Target: a mean nearest-neighbour distance of 2.7393 Å, with a tolerance of 0.0090 Å. Candidates: 11 crystals that contain mercury. Each is calculated in turn with TM in VASP.

Below, each candidate appears with its mean atomic mass, which is already known.

| candidate | mean atomic mass (u) |
|---|---|
| HgPbSe2 (P-4m2) | 141.43 |
| Hg4TeSe3 (Cmmm) | 145.86 |
| HgCdSe2 (P-4m2) | 117.74 |
| ZnHg3Te4 (P-43m) | 147.19 |
| MgHgPb2As4 (I-4) | 117.37 |
| HgZnTe2 (P-4m2) | 130.29 |
| HgTe (wurtzite) | 164.09 |
| MgHgSe2 (P-4m2) | 95.71 |
| Cd5HgTe4Se2 (P3m1) | 119.25 |
| Hg3PbTe4 (Pm-3m) | 164.92 |
| Mg3HgTe4 (P-43m) | 97.99 |

Earlier results for crystals that contain mercury show that those with a higher mean atomic mass mostly have a larger mean nearest-neighbour distance. We use this to guide the choice.

The first candidate is HgTe, with a mean nearest-neighbour distance of 2.8258 Å. That result is too high, so a crystal with a lower mean atomic mass comes next: Hg4TeSe3, whose mean atomic mass is 145.86 u. It gives 2.8668 Å. Hg4TeSe3 does not follow the rule of thumb: its result lies further from the target. Other things besides the mean atomic mass matter, and the search continues. Since the value exceeds the target, the next candidate should have a lower mean atomic mass. I chose Cd5HgTe4Se2 (119.25 u) and obtained 2.7407 Å. The search is complete: Cd5HgTe4Se2 gives 2.7407 Å, found in three runs.